**Search over biaxial strain in the (001) plane for a chosen mean nearest-neighbour distance in MnRu3O8 (C2/m)**

At which biaxial strain in the (001) plane does the mean nearest-neighbour distance of MnRu3O8 (C2/m) come to 1.9385 Å, within 0.0010 Å? Calculations with PBE in the unnamed plane-wave code are used to answer this. Calculations are available only at the following settings: -1.5, 0, +1.5 and +3 %.

The search begins at 0 %, which gives 1.9315 Å. The next run uses +3 % and gives 1.9451 Å. This choice follows from the value so far being too low, since stretching a crystal usually moves its atoms apart. Drawing a straight line through the last two results gives about +1.5 % for the target. The run is made at +1.5 %, the nearest available setting, and yields 1.9382 Å. This value is acceptable, being within the tolerance, and the search concludes with three runs in all.